Adjusting pressure to reach a target band gap for Se (P3_121)

I want the pressure that brings the band gap of Se (P3_121) to 0.61 eV, within 0.05 eV, and I find it through PBE calculations in the unnamed plane-wave code. The available settings are 0, 0.3, 0.7, 1.5, 3 and 10 GPa. I cannot run the calculation at any other value.

At 0 GPa, the first calculation yields 1.04 eV. Because the first run, at the end of the range, gave a value that was too high, I could only move in one direction. I chose 0.7 GPa and obtained 0.80 eV. The straight line through the last two results crosses the target at about 1.25 GPa. At the nearest setting, 1.5 GPa, I get 0.62 eV. This result is close enough to the target of 0.61 eV, and I end the search after three runs.

I collect all of the runs in the following table, in the order in which they were made.

```
pressure (GPa)  band gap (eV)
0                        1.04
0.7                      0.80
1.5                      0.62
```